Here 13 crystals of space group P-3m1 are screened for a longitudinal speed of sound of 3.807 km/s, within 0.300 km/s. The longitudinal speed of sound of each candidate is computed separately with LDA in VASP 6.6.1. For each candidate, the volume per atom is available from earlier calculations. The table that follows gives these values.

```
candidate  volume per atom (Å³)
Be2CuAs2                 13.747
Sc2VN3                    9.844
Ca3Tl2Cd                 26.056
Sc2AlN3                  10.003
Y3MgTl2                  25.108
CoAgSb2                  18.968
ScInCu2O4                12.747
Y3Mg2Tl                  25.249
MgBe2N2                   7.370
Mg2CdO3                  10.222
Mg2ZnO3                   9.151
Ca2MgO3                  11.683
HfTi2CN2                 10.062
```

Within crystals of space group P-3m1, earlier results show a trend. Those whose volume per atom is larger mostly have a longitudinal speed of sound that is lower. This trend guides which candidate is taken next.

1. The first calculation is for CoAgSb2. It yields a longitudinal speed of sound of 4.271 km/s.
2. Since the result is too high, Y3MgTl2 is chosen next for its larger volume per atom of 25.108 Å³. It yields 3.720 km/s.

The result meets the target of 3.807 km/s within the tolerance. This crystal is the one sought, and the search ends after two runs.